**How to pick, from crystals that contain hafnium, a crystal with a chosen electron–phonon coupling constant**

Our question: among 11 crystals that contain hafnium, which one has an electron–phonon coupling constant of 0.199, to within 0.030? Each candidate is calculated separately with PBEsol in the unnamed code.

From earlier calculations, we already know the Drude plasma energy of each candidate. They are listed here.

```
candidate         Drude plasma energy (eV)
HfNbC2 (P4/mmm)                       6.08
Hf2Ge (I4/mcm)                        3.80
YHfN2 (R-3m)                          6.42
ZrHfAlN3 (I4mm)                       5.51
HfNbSi2 (P4/mmm)                      4.41
Hf3C2 (R-3m)                          3.43
HfTiCO (P4/mmm)                       6.46
HfNb2CN2 (P-3m1)                      7.20
Zr2HfN3 (P-3m1)                       8.20
ZrHfCN (P4/mmm)                       6.25
HfTaSi (Ima2)                         3.99
```

Among crystals that contain hafnium, earlier results show that the electron–phonon coupling constant is mostly larger when the Drude plasma energy is higher. This guides our choice of candidate. Starting with ZrHfCN, we get an electron–phonon coupling constant of 0.438. We are above the target, so we go to ZrHfAlN3, whose Drude plasma energy of 5.51 eV is lower. This gives 0.531. For ZrHfAlN3 the value went the wrong way, which the rule of thumb did not predict. This shows the Drude plasma energy is only part of the story, and the search continues. To bring the value down toward the target, we try HfNbSi2, with a lower Drude plasma energy of 4.41 eV. The result is 0.984. The rule of thumb did not hold for HfNbSi2, whose result moved away from the target. Other things besides the Drude plasma energy play a role, so the search goes on. To bring the value down toward the target, we try Hf3C2, with a lower Drude plasma energy of 3.43 eV. The result is 0.210. This is within the tolerance of the target, so this crystal is the one we were looking for.